For Ga2Au (antifluorite), I'm looking for the pressure that gives a volume per atom of 17.65 Å³ ± 0.10 Å³, using r2SCAN in the unnamed code. For this check, the available settings are 0, 2.5, 5 and 10 GPa, so the answer has to come from one of those.

Starting at 2.5 GPa gives 18.42 Å³. Pressure lowers the volume per atom. Given that the value is too high, 5 GPa is the sensible next setting, and it gives 17.98 Å³.

The last step went the right way but not far enough, so next is 10 GPa, further on. It gives 17.29 Å³. No setting hits the target. 5 GPa and 10 GPa are neighbours and their results bracket 17.65 Å³, yet both fall outside the tolerance. Best of the two is 5 GPa at 17.98 Å³. Interpolating linearly, the target would be reached near 7.4 GPa.